Problem: at which biaxial strain in the (0001) plane does the mean nearest-neighbour distance of WS2 (P6_3/mmc) reach 2.4248 Å, to within 0.0020 Å? We answer this with r2SCAN+D3(BJ)-ATM calculations in the unnamed plane-wave code. Keep in mind that calculations are available only at -2.4, -1.2, 0, +1.2 and +2.4 %, so the answer has to be one of these settings.

We start at 0 % and obtain 2.4058 Å. So far the result is too low. Recall that stretching a crystal usually moves its atoms apart. Following that, we try +1.2 % next and obtain 2.4143 Å. From the last two runs, a linear estimate gives roughly +2.7 %. The closest available choice is +2.4 %, where we find 2.4234 Å. The target is met within the tolerance, and the search is complete.